We looked for the pressure that brings the band gap of SrTe (rock salt) to 2.037 eV, with a tolerance of 0.008 eV, using MS2 in VASP. The runs were limited to 0, 0.5, 1 and 2 GPa, so no other settings were available to us.

The run at 2 GPa comes out at 1.904 eV. The value from the first run, at the extreme setting, was too low. With only one direction left to go, we moved on to 0.5 GPa. This run gave 2.015 eV. Following a straight line through the two latest points, the target should be at roughly 0.20 GPa. At 0 GPa, the closest setting available, we get 2.054 eV. Neither 0 GPa nor 0.5 GPa gets within the tolerance of the target, even though 2.037 eV lies between their results and no setting lies between them. The best we have is 0 GPa at 2.054 eV. Interpolating linearly gives an estimate of about 0.22 GPa.

Here are all of the runs from this section, listed in the order they were carried out.

```
pressure (GPa)  band gap (eV)
2                       1.904
0.5                     2.015
0                       2.054
```